The biaxial strain in the (001) plane at which Mg2AlAgSe4 (I-42m) attains a prescribed mean nearest-neighbour distance

At which biaxial strain in the (001) plane does the mean nearest-neighbour distance of Mg2AlAgSe4 (I-42m) come to 2.481 Å, within a tolerance of 0.001 Å? Calculations with HSE06, carried out in VASP, are used to answer this. Runs were possible at 0, +0.8, +1.6 and +2.4 % only, and the discussion below is confined to these settings.

The search begins at +2.4 %, where the result is 2.485 Å.

At +1.6 %, the calculation gives 2.481 Å. This setting was selected because the preceding value was too high and because stretching a crystal usually moves its atoms apart.

This is sufficiently close to the target value of 2.481 Å, and the search ends here.